This search looks for the biaxial strain in the (010) plane at which the band gap of ZrPbS3 (Pnma) hits 1.27 eV to within 0.01 eV, using PBE as implemented in VASP. Runs are possible only at -3.6, -2.4, -1.2 and 0 %.

Starting point: 0 %, which gives 1.34 eV.

With the first run at an end of the range and its value too high, there is just one side left to search. Next in line is -2.4 %, giving 1.27 eV.

That is within the tolerance, so the search ends here.